**Data for crystals that contain antimony: locating a given mean nearest-neighbour distance**

Which of 12 crystals that contain antimony has a mean nearest-neighbour distance of 2.44 Å, within 0.03 Å? To answer this, the mean nearest-neighbour distance is calculated for one candidate at a time with PET-MAD-S 1.6 in UPET. The table below gives the known mean atomic mass of each candidate.

```
candidate           mean atomic mass (u)
BeAuSb (P6_3mc)                    109.2
Ga2SbP (R3m)                        73.0
AlGaIn2Sb4 (P3m1)                  101.7
Na2SbPN4 (I-4)                      31.8
Ga3InSb3As (Amm2)                   95.5
AlGa2SbAs2 (Cm)                     73.0
Pd12Sn3Sb (Fmm2)                   109.7
AlGaIn2Sb4 (Cm)                    101.7
Al3Ga4Sb3As4 (R3m)                  73.2
K5Sr2Sb3 (I4/mmm)                   73.6
Al3SbAsP (P3m1)                     51.4
TlSb2 (P6/mmm)                     149.3
```

Among crystals that contain antimony, a higher mean atomic mass has mostly gone with a larger mean nearest-neighbour distance in earlier results, and the choice of candidates is guided by this. Beginning with AlGa2SbAs2, the result is 2.49 Å. This is too high, so the next candidate has a lower mean atomic mass: Al3SbAsP, with 51.4 u. It gives 2.46 Å. This is the crystal sought, as its value is close enough to 2.44 Å.